**A wanted bulk modulus within a set of crystals of four elements**

Among 15 crystals of four elements, we look for a bulk modulus of 58.6 GPa, within 6.0 GPa. The bulk modulus of each candidate is calculated in turn, with SevenNet-l3i5+D3(BJ) in SevenNet 0.13.0.

Earlier calculations provide the formation energy for all candidates, listed here.

| candidate | formation energy (eV/atom) |
|---|---|
| HfSiSn2O8 (Cmm2) | -2.3738 |
| GaIn3Se3S (Pm) | -0.5224 |
| MgSc2PbO6 (Imm2) | -2.5323 |
| GaInSeS (Pm) | -0.5785 |
| BiSb3Te2Se4 (Pm) | -0.2387 |
| TiSnSe3S (P3m1) | -0.7773 |
| MgZn4CdTe6 (Cm) | -0.4439 |
| SrHf2PbO6 (Pmm2) | -3.0428 |
| Ge3SnBi4O14 (R-3m) | -1.5484 |
| Cd7HgSe2S6 (Cm) | -0.5872 |
| Y6TaNbO14 (C2/m) | -3.4038 |
| Sc2AsPO8 (I-4m2) | -2.6278 |
| HfSn3Se6S2 (P3m1) | -0.6727 |
| Al3In3Se4S2 (Cm) | -0.5993 |
| TiPtSe2S2 (Pm) | -0.8292 |

Among crystals of four elements, a higher formation energy has mostly gone with a lower bulk modulus in earlier results. This tells us where to look first.

Our first calculation is for TiSnSe3S, with a result of 36.7 GPa.

Since we are below the target, we move to a lower formation energy. The candidate is Ge3SnBi4O14 (-1.5484 eV/atom), and it gives 183.8 GPa.

From the last two results, a straight line suggests a formation energy of roughly -0.8921 eV/atom. Among the candidates still open, TiPtSe2S2 is closest with -0.8292 eV/atom. It gives 55.8 GPa.

That is within the tolerance, so this crystal is the one we wanted.